We require a crystal, from 9 crystals of space group Cc, whose band gap is 4.039 eV (tolerance 0.200 eV). Each candidate is calculated in turn with GPAW at the WC level. The crystal structures were relaxed beforehand with r2SCAN.

Known values of mean atomic mass for the candidates are as follows.

| candidate | mean atomic mass (u) |
|---|---|
| TaNb3P4 | 72.9 |
| AgHgAsS3 | 79.9 |
| SiGeN2O | 28.9 |
| Si5GeP8 | 32.9 |
| Si3GeSn2N8 | 36.2 |
| CdSnAsP | 84.3 |
| Ni3IrSi4 | 60.1 |
| CdPbAsP | 106.4 |
| Si5GeN8 | 23.2 |

Earlier results for crystals of space group Cc show that those with a higher mean atomic mass mostly have a smaller band gap. This guides the choice of candidates.

1. We began with Si5GeP8, which gives 0.505 eV.
2. This is below the target, so a crystal with a lower mean atomic mass was chosen next: Si5GeN8, whose mean atomic mass is 23.2 u. It gives 4.237 eV.

This crystal fits the target, and the search stops here.